## Setting the ionisation energy of Si (diamond) by way of the thickness of a hydrogen-capped film with (111) faces

The question is at what thickness of a hydrogen-capped film with (111) faces the ionisation energy of Si (diamond) equals 4.833 eV, give or take 0.009 eV. Each run is a PBE calculation in ABINIT. The choice is limited to 6.3, 9.4, 12.6 and 15.7 Å. Settings in between can't be run.

We start at 15.7 Å and get 4.748 eV. We started at the end of the range, and the result came out too low. That leaves settings on one side only. Next is 12.6 Å, which gives 4.781 eV. The last step helped but fell short, so we go on to 6.3 Å, which gives 4.935 eV. The target lies between the results at 6.3 Å and 12.6 Å, so the next run is at 9.4 Å. It gives 4.836 eV. This meets the target, and we stop.